Here the question is which of 13 crystals of space group P3_121 gives a minimum direct gap of 8.6 eV. A deviation of 0.3 eV is allowed. The minimum direct gap is calculated candidate by candidate, using HSE06@PBE in GPAW 26.7.0. The crystal structures were relaxed beforehand with PBEsol.

No calculation is needed for the mean atomic mass. It is known for every candidate, as listed.

| candidate | mean atomic mass (u) |
|---|---|
| BeF2 | 16 |
| AlNO4 | 17 |
| B2O3 | 14 |
| GaPO4 | 27 |
| GaAsO4 | 35 |
| BPO4 | 18 |
| Ga2O3 | 37 |
| AlBiO4 | 50 |
| AlSbO4 | 35 |
| BaZnO2 | 59 |
| CO2 | 15 |
| HgSe | 140 |
| SiSe2 | 62 |

For crystals of space group P3_121, earlier results link two properties. When the mean atomic mass is higher, the minimum direct gap is mostly smaller. The search follows this trend.

SiSe2 is calculated first. The result is 2.5 eV.

The value is too low. The next crystal, B2O3, has a lower mean atomic mass: 14 u. It gives 8.8 eV.

The value lies within the tolerance. The crystal we wanted has been found.